Which of the crystals that contain oxygen has the band gap we want

We're looking through 11 crystals that contain oxygen for a band gap of 2.191 eV, with a tolerance of 0.200 eV. The band gap of each candidate is calculated with PBE+D3 in Quantum ESPRESSO 7.5 as we go. For the structures, we used ones already relaxed with PBEsol, a separate method from the one used here.

The table gives the mean atomic mass for all the candidates, known beforehand.

```
candidate  structure  mean atomic mass (u)
Mg2SiO4         Pnma                 20.10
Sr5CdO6         Pmmm                 53.88
MgO         wurtzite                 20.15
CsLi2CuO2     I4/mmm                 40.39
AlInO3           R32                 37.96
Ca2AgIO6       Fm-3m                 41.09
LiBO2         P2_1/c                 12.44
SiO2        P6_3/mmc                 20.03
GeSnO4          Cmmm                 42.56
SiGeO4            C2                 27.45
SiGeO4          Cmmm                 27.45
```

We can lean on earlier results here. For crystals that contain oxygen, a higher mean atomic mass mostly comes with a smaller band gap.

1. Starting with Mg2SiO4, we get a band gap of 4.873 eV.
2. The result exceeds the target, and the search turns to a higher mean atomic mass. The choice is CsLi2CuO2, at 40.39 u, which yields 2.283 eV.

Here we have it: this crystal is the one we wanted.